# Finding the pressure that gives HfSnO4 (I4_1/a) a wanted mean nearest-neighbour distance

For HfSnO4 (I4_1/a), we look for the pressure that brings the mean nearest-neighbour distance to 2.0030 Å, within 0.0009 Å. Each setting is calculated with PET-OMAD-S, using UPET 0.3.1. Only the following settings can be run: 0, 4, 8 and 12 GPa.

We start at 0 GPa and obtain 2.0093 Å.
So far the result is too high. From physics we know that pressure usually brings the atoms closer together. Following that, the next run is at 4 GPa, which gives 2.0026 Å.
That is close enough to the target 2.0030 Å, and the search ends after two runs.